Here the task is to find, among 8 sheets that contain scandium, a crystal with an ionisation energy of 8.08 eV, within 0.09 eV. The ionisation energy is calculated in VASP with r2SCAN, candidate by candidate.

For each candidate the band gap is already known from earlier work of this kind and appears in the table that follows.

```
candidate   band gap (eV)
Sc2TeSe2            0.910
Sc4Te3Se3           0.811
Sc2Pb2S5            0.885
Sc2Ge2S5            1.170
Sc6Te4Se4S          0.815
ScCl3               4.387
Sc2Sn2S5            0.316
Sc2GeTe4            1.145
```

For sheets that contain scandium, previous results indicate that the ionisation energy is mostly higher where the band gap is larger. The search uses this to select candidates. The search starts with Sc2GeTe4, which gives 5.63 eV. Since the value is too low, ScCl3 is chosen next for its larger band gap of 4.387 eV. It yields 8.57 eV. To bring the value down, a crystal with a smaller band gap is needed. Sc2Ge2S5, with 1.170 eV, gives 6.16 eV. Across three runs, the search narrowed the band gap of the wanted crystal to the interval from 1.170 eV to 4.387 eV, as the results and the guiding rule require. The candidate list holds no untried crystal in that interval, and the search ends without a result. The closest value obtained was that of ScCl3, 8.57 eV.